This search looks for the biaxial strain in the (100) plane that brings the minimum direct gap of Ga3AlAs4 (I-42m) to 0.706 eV within 0.010 eV. All runs use optB86b-vdW in VASP 6.6.1. Relaxation of the crystal structures had been done beforehand with r2SCAN. The available settings were limited to 0, +0.5, +1 and +1.5 %.

A first run is made at 0 % and gives 0.774 eV.

A value above the target came from the very first run, which used an extreme setting. Only the settings on the opposite side are left, and +0.5 % is tried next, giving 0.701 eV.

Here the target of 0.706 eV is met within the tolerance, after two runs in total.

Between the runs, an interpolation places the setting for exactly 0.706 eV near +0.466 %.